For Cu3Au (Cu3Au type), we search for the biaxial strain in the (001) plane that gives a volume per atom of 13.181 Å³, within 0.010 Å³. Each run uses r2SCAN in GPAW. We pick the answer from -1.6, -0.8, 0, +0.8 and +1.6 %, because those are the only settings we can run.

At −0.8 %, the first calculation yields 13.150 Å³. With the value too low, we turn to +0.8 %, because stretching a crystal usually gives it more volume. This run gives 13.259 Å³. From the last two runs, a linear estimate gives about −0.34 %. The nearest setting we can use is 0 %, and it gives 13.210 Å³. No setting reaches 13.181 Å³ within the tolerance. The target lies between the results for −0.8 % and 0 %, but neither comes close enough. The closest is 0 %, with 13.210 Å³. A straight line between the two results reaches 13.181 Å³ at about −0.39 %.

For reference, the next table shows each run from this page in the order in which it was made.

```
strain (%),volume per atom (Å³)
-0.8,13.150
0.8,13.259
0,13.210
```